Screening crystals that contain tin by volume per atom

Our aim is a crystal with a volume per atom of 12.10 Å³, within 0.80 Å³, among 13 crystals that contain tin. We calculate candidates one after the other with LDA in CP2K.

The table below lists the mean atomic mass of each candidate, which is already known.

| candidate | mean atomic mass (u) |
|---|---|
| SnP (rock salt) | 75 |
| ZrSnO3 (P4mm) | 52 |
| SnPb3TeSe2S (Pmmm) | 132 |
| SiGe2Sn (Cm) | 73 |
| CdSnO2 (P2_1/m) | 66 |
| ZrSnO4 (P2_1/c) | 46 |
| Rb2CaSnBrCl5 (Amm2) | 59 |
| ScAlSnPbO6 (R3) | 49 |
| Al2SnPbO6 (R3) | 48 |
| SiGe5Sn2 (I-42m) | 79 |
| ZrSnO4 (I4_1/a) | 46 |
| Si5Sn (C2/m) | 43 |
| SnBiSbTe4 (P2_1/m) | 137 |

Among crystals that contain tin, a higher mean atomic mass mostly goes with a larger volume per atom, according to earlier results. The search uses this to pick candidates. We start with SiGe2Sn, which gives 23.68 Å³. To bring the value down, we take ZrSnO4 (P2_1/c), a crystal with a lower mean atomic mass of 46 u. The result is 11.07 Å³. The linear estimate through the last two points is a mean atomic mass of 48 u. The nearest candidate still open is Al2SnPbO6, with 48 u. The result is 10.58 Å³. Against the rule of thumb, Al2SnPbO6 takes us further from the target. The mean atomic mass is clearly not all that counts, and we go on. We are below the target and move to a higher mean atomic mass: ZrSnO3, at 52 u, yields 13.87 Å³. The last value lies above the target, so the next candidate needs a lower mean atomic mass. We choose ScAlSnPbO6 (49 u), which gives 11.56 Å³. This crystal meets the criterion, and the search closes.